Calculations with r2SCAN in GPAW 26.7.0 were used to establish at which pressure the density of Rb2SnCl6 (Fm-3m) comes to 3.512 g/cm³, with a tolerance of 0.020 g/cm³. No settings other than 0, 0.5, 1, 1.5 and 2 GPa are accessible in the calculations.

Starting at 0.5 GPa gave 3.294 g/cm³. It is known that pressure raises the density. Because the current value is too low, 1.5 GPa was chosen next, and it yielded 3.451 g/cm³. A straight line through the last two runs reaches the target at about 1.89 GPa. The nearest available setting, 2 GPa, gave 3.518 g/cm³. This is within the tolerance of the target, and the search was ended after three runs.